Finding the pressure at which CO2 (rutile) reaches a wanted density

This search targets a density of 1.86 g/cm³ (within 0.01 g/cm³) for CO2 (rutile), varying the pressure. All runs use SevenNet-l3i5+D3(BJ) in SevenNet 0.13.0. Runs can be performed at 0, 0.5, 1, 1.5 and 2 GPa, but not at any intermediate setting.

Starting at 2 GPa, we obtain 1.96 g/cm³.

Given that pressure raises the density, we step from a result that is too high to 1 GPa. There we find 1.86 g/cm³.

This is within the tolerance, so the search ends here after two runs.